Screening crystals of two elements for a target density

Which of 15 crystals of two elements has a density of 5.951 g/cm³, to within 0.200 g/cm³? Each candidate is calculated in turn with BLYP+D3(BJ) in VASP. Each candidate's mean atomic mass is available beforehand and is given in the table.

```
candidate,structure,mean atomic mass (u)
HgS,zinc blende,116.3
MgS,wurtzite,28.2
LaSb,rock salt,130.3
Ni2Si,Pnma,48.5
SnO2,Pnnm,50.2
LiF,CsCl type,13.0
SiO2,P4_12_12,20.0
ZrO2,Pca2_1,41.1
HfH3,I4/mmm,45.4
AlSn,WC type,72.8
EuS,rock salt,92.0
GaSb,zinc blende,95.7
YSb,rock salt,105.3
BaS,rock salt,84.7
BiTe,rock salt,168.3
```

For crystals of two elements, previous results suggest that the density is mostly higher when the mean atomic mass is higher, and the candidates are chosen with this in mind.

BiTe is tried first and gives 8.364 g/cm³. As the result is too high, the search moves to a lower mean atomic mass, choosing HgS (116.3 u). This gives 7.262 g/cm³. A straight line through the last two results puts the target at a mean atomic mass of about 54.4 u. Of the candidates left, SnO2 comes nearest (50.2 u), and it gives 6.658 g/cm³. This is too high, so a crystal with a lower mean atomic mass is tried next: ZrO2, whose mean atomic mass is 41.1 u. It gives 5.936 g/cm³. The search is complete after four runs, as this is the crystal sought.